I searched 11 crystals that contain aluminium for a volume per atom of 30.9 Å³, allowing 0.7 Å³. The calculations were made with PET-MAD-S 1.6 in UPET, one candidate after another. The table below lists the mean atomic mass of each candidate, which was known beforehand:

| candidate | structure | mean atomic mass (u) |
|---|---|---|
| AlGaIn2N4 | I-4 | 48 |
| Al5AuW2 | P4/mmm | 87 |
| Ba3Sr2Al9 | R3m | 59 |
| AlCuMo2O8 | P2 | 34 |
| Zr4AlN3 | P6_3/mmc | 54 |
| Al2GaInSb4 | P3m1 | 91 |
| Al2BN3 | P6_3mc | 18 |
| NbAl2Ni9 | P4/mmm | 56 |
| YAlIn2N4 | Cm | 50 |
| Zr2Al | I4/mcm | 70 |
| Al3Sb2N | Imm2 | 56 |

Earlier results for crystals that contain aluminium show that those with a higher mean atomic mass mostly have a larger volume per atom. I used this to guide the choice of candidates.

The first calculation, for YAlIn2N4, gave 14.7 Å³.

This value is too low. A higher mean atomic mass was called for, so I chose Al2GaInSb4, at 91 u, which gave 30.7 Å³.

This is the crystal I was looking for, so the search ends here.